We seek, among 12 crystals of two elements, a crystal whose minimum direct gap equals 2.48 eV to within 0.30 eV, calculating the minimum direct gap of each candidate in turn with GPAW using HSE06@PBE. The structures had been optimised beforehand with PBEsol, a different method from that of the present calculations. For all candidates the mean atomic mass is available in advance, as the following table shows.

| candidate | structure | mean atomic mass (u) |
|---|---|---|
| Cs2O | R-3m | 93.94 |
| HfO2 | Pca2_1 | 70.16 |
| CdP2 | P4_32_12 | 58.12 |
| MgH2 | rutile | 8.77 |
| LiF | rock salt | 12.97 |
| Rb3Sb | Fm-3m | 94.54 |
| InCl | Cmcm | 75.13 |
| SrSe2 | I4/mcm | 81.85 |
| Al2O3 | R-3 | 20.39 |
| Si5Ge3 | P-4m2 | 44.79 |
| ZnS | P3m1 | 48.72 |
| CaC2 | I4/mmm | 21.37 |

Since earlier results for crystals of two elements show that those with a higher mean atomic mass mostly have a smaller minimum direct gap, the mean atomic mass of each candidate offered a guide to where its minimum direct gap would lie.

LiF is taken as the first candidate and yields 11.44 eV.

Too high a result leads next to Rb3Sb, whose mean atomic mass of 94.54 u is higher, and the calculation gives 1.36 eV.

On a linear estimate from the two latest results, the target corresponds to a mean atomic mass of roughly 85.48 u, so SrSe2 (81.85 u), the closest of those left, is calculated next and yields 2.41 eV.

This crystal is therefore the one that was sought, and the search ended there.